Among 11 crystals that contain selenium, a crystal with a minimum direct gap within 0.070 eV of 0.445 eV is sought. Each candidate is calculated in turn with rSCAN, using VASP 6.6.1. The crystal structures were relaxed beforehand with PBEsol. Each candidate's mean atomic mass is known beforehand and is given here.

| candidate | structure | mean atomic mass (u) |
|---|---|---|
| Zn2SeS | R3m | 60 |
| BiSbSe3 | Cc | 114 |
| Tl2SiSe3 | P-1 | 112 |
| CdSeO3 | Pnma | 48 |
| Zn3Cd2Se5 | R3m | 82 |
| Ba4GeTe4Se | R3m | 121 |
| Cd7Se2S5 | I-4m2 | 79 |
| MgCdSe2 | P3m1 | 74 |
| HfTiSe4 | P-4m2 | 90 |
| Cd2HgSeS2 | P3m1 | 95 |
| Tl2SnSe3 | P-1 | 127 |

The choice is guided by earlier results for crystals that contain selenium, in which a higher mean atomic mass mostly coincides with a smaller minimum direct gap. Starting with Cd7Se2S5, the result is 1.331 eV. Being above the target, this calls for a higher mean atomic mass. Cd2HgSeS2, at 95 u, gives 0.423 eV. This crystal satisfies the tolerance and is the one looked for, and the search concludes after two runs.